For TaWMoP3 (Cm), the share of P replaced by C is varied until the calculated lattice parameter b equals 3.2070 Å within 0.0020 Å. All runs use PET-OMAD-S in UPET. Calculations are available only at the settings 0, 5.56, 11.11 and 16.67 %.

Starting at 11.11 %, the calculation produces 3.1919 Å. The value is below the target, and one result alone does not indicate the direction to go. A second run at 5.56 % gives 3.2076 Å. That result is within the tolerance, and the search is complete after two runs. An interpolation between the calculated points places the exact value of 3.2070 Å at roughly 5.77 %.